### Finding the share of Se replaced by Te that gives GaAg2BSe4 (I-4) a chosen lattice parameter c

For GaAg2BSe4 (I-4), we search for the share of Se replaced by Te that brings the lattice parameter c to 11.3486 Å, accepting any result within 0.0600 Å. All runs use PBEsol in the unnamed plane-wave code. Runs are available at 0, 25, 50, 75 and 100 % and at no other settings.

A first calculation at 75 % returns 11.0709 Å.

This is too low. With a single run we cannot tell which direction to move, so a second run is made at 50 %. It gives 10.7292 Å.

From the last two results, a linear estimate places the target at roughly 95 %. The run at 100 %, the nearest available setting, yields 11.3857 Å.

That is within the tolerance, and the search stops here, after three runs in total.

All runs discussed so far are collected in the following table, in the order they were carried out.

| share replaced (%) | c (Å) |
|---|---|
| 75 | 11.0709 |
| 50 | 10.7292 |
| 100 | 11.3857 |